This page records a search among 13 point defects in crystals that contain aluminium for a maximum gap near the Fermi level of 3.719 eV, within 0.200 eV. Each candidate is calculated in turn with r2SCAN+D4 in the unnamed code.

Values of distance to the site's neighbours, known for each candidate from previous calculations, are summarised in the following table.

```
candidate    crystal structure                      defect  mean distance to neighbours (Å)
BaAl2Se2S2                Cccm   P-doped, cell of 28 atoms                           2.3510
ZnAl2O4                 spinel   S-doped, cell of 28 atoms                           2.2179
Al2GaInN4                   Cm   C-doped, cell of 32 atoms                           2.0085
AlN                   wurtzite  Ga-doped, cell of 72 atoms                           1.9363
AlGa3In2N6                P3m1   O-doped, cell of 36 atoms                           2.0480
AlIn4As2P3                 R3m  Se-doped, cell of 30 atoms                           2.7192
Al4Ga2As3P3               P3m1  Be-doped, cell of 48 atoms                           2.2470
Zn3AlInO6                  R3m  Ga-doped, cell of 44 atoms                           1.8834
LaAlO3                    R-3c  Hg-doped, cell of 70 atoms                           2.1442
AlInP2                   P-4m2  Ga-doped, cell of 32 atoms                           2.3824
AlGa2SbAs2                P3m1                    5.56% Zn                           2.5092
Al2Ga2Se3S                P3m1  Bi-doped, cell of 48 atoms                           2.7174
LiAlO2                P4_12_12                    12.5% Mg                           1.9996
```

Previous calculations on point defects in crystals that contain aluminium mostly show a smaller maximum gap near the Fermi level for those with a larger distance to the site's neighbours. The search was guided accordingly.

The first candidate is Se-doped AlIn4As2P3, for which 0.739 eV is obtained. The result is below the target. S-doped ZnAl2O4, whose distance to the site's neighbours is smaller (2.2179 Å), is calculated next, and 3.639 eV is obtained. The search is complete at this point. The crystal sought is this one, found after two runs.